At which biaxial strain in the (100) plane does the mean nearest-neighbour distance of K4AgAuBi2 (C2/m) reach 3.1951 Å, within 0.0020 Å? We answer this with r2SCAN calculations in VASP. The calculations cover only the settings -1, -0.5, 0, +0.5 and +1 %.

The first run, at +0.5 %, gives 3.1993 Å. So far the value is too high. Given that stretching a crystal usually moves its atoms apart, the search turns to 0 %, where the calculation yields 3.1913 Å. The search ends without a setting inside the tolerance. The results for 0 % and +0.5 %, which are adjacent, bracket the target 3.1951 Å. Of these, 0 % comes closest and gives 3.1913 Å. Interpolating linearly between them yields about +0.24 % for the target.